Matching a desired mean nearest-neighbour distance within a set of crystals that contain hafnium

This search goes through 14 crystals that contain hafnium to find one with a mean nearest-neighbour distance of 1.9155 Å within 0.0200 Å. The calculations use LDA in VASP, one crystal at a time.

To guide the choice, the table below gives the known mean atomic mass of every candidate.

| candidate | mean atomic mass (u) |
|---|---|
| SrHf2PbO6 (Amm2) | 75 |
| ScHf2NbO8 (Cmm2) | 52 |
| Hf2NbWO8 (Pm) | 63 |
| HfGe5N8 (R-3m) | 47 |
| HfNb2Pb3O9 (Cmmm) | 75 |
| HfNbN2 (P3m1) | 75 |
| HfGe2SnO8 (P-1) | 48 |
| Hf2Al3Ir (R-3m) | 105 |
| HfSi3O8 (P3m1) | 33 |
| ZrHfGe2O6 (P4/mmm) | 51 |
| ZrHfGe2O8 (I-4m2) | 45 |
| HfSiSnO6 (P2) | 47 |
| HfSi2N4 (R3m) | 42 |
| HfC (P3m1) | 95 |

Earlier results for crystals that contain hafnium show that those with a higher mean atomic mass mostly have a larger mean nearest-neighbour distance. This guides the choice of the next candidate.

A first calculation, for HfSi3O8, yields 1.6315 Å. Since the value is too low, the next candidate is ScHf2NbO8, with a higher mean atomic mass of 52 u. Its result is 2.0009 Å. Following a straight line through the last two results, the target should lie near a mean atomic mass of 48 u. The closest remaining candidate, HfGe2SnO8 at 48 u, gives 1.9075 Å. It matches the target of 1.9155 Å within the tolerance, and the search stops after three runs.